**Identifying a crystal with a given density among crystals of space group P3m1 that contain phosphorus**

For 14 crystals of space group P3m1 that contain phosphorus, the density is computed candidate by candidate with r2SCAN in the unnamed code until one reaches 5.140 g/cm³ within 0.100 g/cm³. Prior values of mean atomic mass for every candidate are given in the table below.

| candidate | mean atomic mass (u) |
|---|---|
| In6AsPN4 | 71 |
| Al3AsP2 | 36 |
| GaInAsP | 73 |
| AlBPN | 21 |
| Ga3AsP2 | 58 |
| Ga3Sb2P | 81 |
| AlB5As2P4 | 30 |
| Ga6AsP5 | 54 |
| In3AsP2 | 80 |
| Al2InAsP2 | 51 |
| AlGa2InP4 | 51 |
| Ga8As7P | 70 |
| Al3Ga3AsP5 | 43 |
| TaNbP2 | 84 |

Candidates are ordered using a trend found earlier for crystals of space group P3m1 that contain phosphorus, in which a higher mean atomic mass mostly goes with a higher density. The first candidate, In6AsPN4, gives a density of 6.228 g/cm³. Since the result is too high, the next candidate has a lower mean atomic mass. Ga6AsP5, with 54 u, gives 4.343 g/cm³. The last two points, taken as linear, give a mean atomic mass of about 61 u for the target. The nearest remaining candidate, Ga3AsP2 with 58 u, gives 4.549 g/cm³. Linear estimate: mean atomic mass of about 69 u. Among the remaining candidates, Ga8As7P (70 u) is nearest and yields 5.153 g/cm³. This is the crystal that was sought, and the search ends.